## YScGaN3 (P3m1): minimum direct gap against biaxial strain in the (0001) plane

Search for the biaxial strain in the (0001) plane that brings the minimum direct gap of YScGaN3 (P3m1) to 1.721 eV, within 0.010 eV, using PBE calculations in VASP 6.6.1. Only -3, -2, -1 and 0 % can be run, and nothing else is available.

Starting at 0 % gives 1.830 eV.
An end setting was used first and its value is too high. Only one side is left to search, and -1 % comes next, with 1.788 eV.
A straight line through the last two runs reaches the target at about -2.6 %. Nearest available setting is -3 %, which gives 1.611 eV.
From a linear estimate the target lies at about -1.8 %. The run at -2 %, as near as is available, gives 1.716 eV.
Inside the tolerance, so search finished. Total: four runs.